A search among crystals with the half-Heusler structure for a prescribed mean nearest-neighbour distance

Calculations with MS2, performed in GPAW for one candidate at a time, are used to find which of 14 crystals with the half-Heusler structure has a mean nearest-neighbour distance of 2.33 Å to within 0.01 Å. For all candidates, the mean atomic mass is available in advance, as shown below.

```
candidate  mean atomic mass (u)
NbRhGe                    89.48
TiRhAs                    75.23
TaPtSi                   134.71
HfGaAu                   148.39
ZrRhAs                    89.69
LiAgS                     48.96
NbFeSb                    90.17
TiPdGe                    75.64
LiInC                     44.59
ScRhS                     59.98
TaFeSb                   119.52
ZrGaAu                   119.31
HfRhAs                   118.77
NbRhSi                    74.63
```

Earlier results for crystals with the half-Heusler structure show that those with a higher mean atomic mass mostly have a larger mean nearest-neighbour distance. This guides the choice of candidates.

The first calculation, for LiAgS, gives 2.59 Å.

This is too high, so a crystal with a lower mean atomic mass is taken next. The choice is LiInC, with a mean atomic mass of 44.59 u, and it gives 2.33 Å.

This result matches the target within the tolerance, so the crystal is the one being looked for. The search required two runs.